Using UPET with PET-OMat-S, we search for the share of Pb replaced by Ge at which the density of MgHgPb2As4 (I-4) equals 6.36 g/cm³, allowing 0.05 g/cm³. Runs can be performed at 0, 25, 50, 75 and 100 %, but not at any intermediate setting.

The first calculation, at 75 %, yields 5.62 g/cm³.

That is below the target. A second run, at 50 %, gives 5.88 g/cm³ and shows the direction.

A linear estimate from the last two results points to about 4 %, so we run at 0 % and obtain 6.33 g/cm³.

That result meets the target of 6.36 g/cm³ within the tolerance, and we stop after three runs.